# Tuning the volume per atom of Si4GeSnO12 (C2) by biaxial strain in the (001) plane

Using LAMMPS 22 Jul 2025 with rigid-ion Morse, we searched for the biaxial strain in the (001) plane that brought the volume per atom of Si4GeSnO12 (C2) to 14.553 Å³, within a tolerance of 0.050 Å³. Only the settings -2, -1, 0, +1 and +2 % were available for the calculations.

The search began at 0 %, which gave 14.273 Å³.

The next step followed from the fact that stretching a crystal usually gives it more volume. Given that the value so far was too low, +1 % was evaluated and produced 14.546 Å³. This value fell within the tolerance, so the search was concluded after two runs.